Target: a band gap of 0.419 eV ± 0.020 eV for Li3P (P6_3/mmc). The setting varied is pressure, and each run is a PBEsol calculation in GPAW. The available settings are limited to 0, 3, 6, 9 and 12 GPa.

At 0 GPa, the starting point, the result is 0.615 eV.
The first run used a setting at one end of the available range, and its value was too high. Only settings on one side therefore remain, and the next is 3 GPa, which gives 0.506 eV.
A straight line through the last two runs reaches the target at about 5.4 GPa. The nearest available setting is 6 GPa, which gives 0.407 eV.
This is within the tolerance of the target, so the search ends here.